Among 10 sheets that contain selenium, a crystal with an electron affinity of 4.77 eV, within 0.05 eV, was sought. Candidates were calculated one after another with LDA in VASP. Before the search, the band gap of each candidate was known from earlier calculations. The values were these.

| candidate | form | band gap (eV) |
|---|---|---|
| PtSe2 | parallel, Se over Se | 0.82 |
| Zr2PtSe6 | single layer | 0.54 |
| Hf3TeSeS4 | single layer | 0.51 |
| Zr2Se3S | single layer | 0.75 |
| ZrHf2Se3S3 | single layer | 0.48 |
| NbReSe4 | single layer | 1.32 |
| Al2SeS | single layer | 1.99 |
| Ge4Te2SeS | single layer | 0.76 |
| GaSe | turned 180°, Se over Se | 1.76 |
| CdSe | single layer | 0.27 |

The choice of candidates followed earlier results for sheets that contain selenium, in which a larger band gap mostly came with a smaller electron affinity.

Calculation began with Zr2PtSe6, whose electron affinity came out at 4.90 eV. The result exceeded the target, and Zr2Se3S, whose band gap was 0.75 eV, was chosen for its larger band gap. It gave 5.82 eV. The result for Zr2Se3S moved away from the target, against the rule of thumb, so the band gap was not all that counted. The search went on. A result that high called for a larger band gap. The next candidate, GaSe, with a band gap of 1.76 eV, gave 4.01 eV. Following a straight line through the two latest results, the target lay at a band gap of about 1.34 eV. NbReSe4, at 1.32 eV, was the nearest of those left and gave 4.26 eV. A result that low called for a smaller band gap. The next candidate, PtSe2, with a band gap of 0.82 eV, gave 4.74 eV. This was the crystal that had been looked for, and the search ended.